The goal here is to find, among 13 crystals of space group P3m1, one with a lattice parameter a of 3.823 Å, within 0.030 Å. Candidates were calculated one after another with PBE+D4 in VASP 6.6.1.

The table below gives the mean atomic mass of each candidate, which is known beforehand.

| candidate | mean atomic mass (u) |
|---|---|
| AlGa2As3 | 65.2 |
| Ga3InTe2Se2 | 92.1 |
| Al2SeS | 41.2 |
| Bi2Sb4Te5Se | 135.2 |
| Cd2TeS | 96.1 |
| AlGa2P3 | 43.2 |
| MgHgS2 | 72.3 |
| Zn2Cd2SeS3 | 66.3 |
| Ga3InS4 | 56.5 |
| ZnHgS2 | 82.5 |
| AlGa2N3 | 34.7 |
| AlBiS3 | 66.4 |
| Mg2BrCl3 | 39.1 |

Earlier results for crystals of space group P3m1 show that those with a higher mean atomic mass mostly have a larger lattice parameter a. This guides the choice of the next candidate. Starting with Zn2Cd2SeS3, the calculated lattice parameter a is 4.013 Å. Since the value is too high, the next candidate should have a lower mean atomic mass. That is AlGa2P3, at 43.2 u, and it yields 3.847 Å. So this is the crystal we were after, and no further candidates need checking.